Here the search is over 12 films with (11-20) faces for a surface energy of 1.80 J/m², allowing 0.09 J/m². The calculations are done one at a time with PET-MAD-S 1.6 in UPET 0.3.1. For each candidate we already have the mean nearest-neighbour distance from earlier calculations:

| candidate | crystal structure | film | mean nearest-neighbour distance (Å) |
|---|---|---|---|
| Si4GeC(11-20) | P3m1 | 3.6 Å | 2.0306 |
| ZnCdTe2(11-20) | R3m | 9.0 Å | 2.6572 |
| GaInTe2(11-20) | R-3m | 4.2 Å | 2.8035 |
| ZnCdAsI(11-20) | R3m | 8.9 Å | 2.4914 |
| TiWC(11-20) | P3m1 | 7.5 Å | 2.0630 |
| Mg2Cd2TeSe3(11-20) | P3m1 | 8.8 Å | 2.5853 |
| Si2GeC(11-20) | R3m | 8.4 Å | 1.9995 |
| CdSnTeSe(11-20) | R3m | 8.5 Å | 2.7217 |
| CoSi2(11-20) | CdI2 type | 5.6 Å | 2.2307 |
| AlGaO3(11-20) | R-3 | 4.9 Å | 1.8268 |
| HfNbAlC(11-20) | P-3m1 | 8.0 Å | 2.2956 |
| BaPdAs(11-20) | P-6m2 | 6.5 Å | 2.7405 |

In films with (11-20) faces, the mean nearest-neighbour distance and surface energy have tended to move in opposite directions in earlier results: a larger mean nearest-neighbour distance mostly means a lower surface energy. That guides the search.

1. Starting with Si2GeC(11-20), the calculated surface energy is 0.64 J/m².
2. Since the result is too low, I moved to a crystal with a smaller mean nearest-neighbour distance, namely AlGaO3(11-20) (1.8268 Å), which gives 1.84 J/m².

This crystal matches the target within tolerance, which ends the search.